My aim in this section is to find the biaxial strain in the (001) plane at which Ni2Pt2Si3Ge (Pm) attains a volume per atom of 14.03 Å³, to within 0.02 Å³. The calculations were done with PET-OMat-S, using UPET 0.3.1. The available data are limited to the settings -1.6, -0.8, 0, +0.8 and +1.6 %.

At 0 %, the starting point, the result is 14.15 Å³. The value so far is too high. Since stretching a crystal usually gives it more volume, I move to -0.8 %, which gives 14.04 Å³. This meets the target of 14.03 Å³ within the tolerance, which concludes the search.